At what biaxial strain in the (010) plane does AlGaIn2O6 (Cm) attain a band gap of 1.801 eV, to within 0.008 eV? Calculations with LDA in ABINIT are used to answer this. All structures were first relaxed using r2SCAN, and the present calculations were performed on these relaxed structures. Within this study, a crystal can be evaluated at -0.5, 0, +0.5 and +1 % only.

The search begins at +1 %, where the result is 1.695 eV. The first run lay at the limit of the available settings, and its value is too low. Of the settings left, +0.5 % is taken next. The result is 1.751 eV. According to a linear estimate based on the last two runs, the target should be met at about +0.05 %. At 0 %, the nearest setting that can be used, the result is 1.803 eV. At 0 % the value of 1.803 eV meets the target, and the search concludes after three runs.

The following table summarises all runs in the sequence in which they were performed.

```json
[
  {"strain (%)": 1, "band gap (eV)": 1.695},
  {"strain (%)": 0.5, "band gap (eV)": 1.751},
  {"strain (%)": 0, "band gap (eV)": 1.803}
]
```